We want the biaxial strain in the (001) plane at which the density of SiGe2 (I-4m2) comes to 4.307 g/cm³, give or take 0.008 g/cm³. Calculations with Tersoff in LAMMPS 22 Jul 2025 should tell us. Keep in mind that the calculations can only be done at -1, 0, +1 and +2 %.

Our first run is at +1 %. It comes out at 4.365 g/cm³.
So far the result is too high. We know that stretching a crystal usually lowers its density, so that points to +2 % as the next setting. It gives 4.313 g/cm³.
Good enough: it is inside the tolerance band around 4.307 g/cm³, so no further runs are needed.